# Biaxial strain in the (0001) plane needed for a given strain normal to the plane in InAlN2 (P3m1)

Calculations with SevenNet-l3i5, run in SevenNet, were used to find the biaxial strain in the (0001) plane that brings the strain normal to the plane of InAlN2 (P3m1) to −0.4 %, allowing a deviation of 0.1 %. Calculations for this entry are available only at -1.6, -0.8, +0.8 and +1.6 %.

The search begins at −0.8 %, where the result is 0.5 %. The value so far is too high, and since a crystal that is stretched in a plane usually gets thinner across it, the next setting to try is +0.8 %, which gives −0.5 %. This result lies within the tolerance, and the search ends.